Among 8 crystals that contain phosphorus, we look for an elastic constant C11 of 114 GPa, with a tolerance of 8 GPa. The elastic constant C11 is calculated with WC in GPAW 26.7.0, one crystal after another. The table below lists the volume per atom of each candidate, taken from earlier calculations.

```
candidate             volume per atom (Å³)
BP (wurtzite)                       11.575
Al3P2N (P3m1)                       16.884
Ag3P (ReO3 type)                    26.435
Al3AsP2 (I-4m2)                     21.273
GaP (wurtzite)                      20.591
Na3P (ReO3 type)                    41.113
ZrCoP (half-Heusler)                15.006
AlP (wurtzite)                      20.497
```

In earlier results for crystals that contain phosphorus, a larger volume per atom usually came with a lower elastic constant C11. The search makes use of this. The search begins with AlP. Its calculated elastic constant C11 is 152 GPa. This is too high, so we go to a crystal with a larger volume per atom: Al3AsP2, whose volume per atom is 21.273 Å³. It gives 149 GPa. Since the value is too high, we move to Ag3P, which has a larger volume per atom (26.435 Å³). The result is 141 GPa. We need a lower value, so we choose Na3P with its larger volume per atom of 41.113 Å³. It gives 40 GPa. The search ends here without a match. Going by the results so far and the rule that guided the search, the crystal we want should have a volume per atom between 26.435 Å³ and 41.113 Å³, but none of the candidates we have not yet tried falls in that range. The closest result was that of Ag3P, at 141 GPa.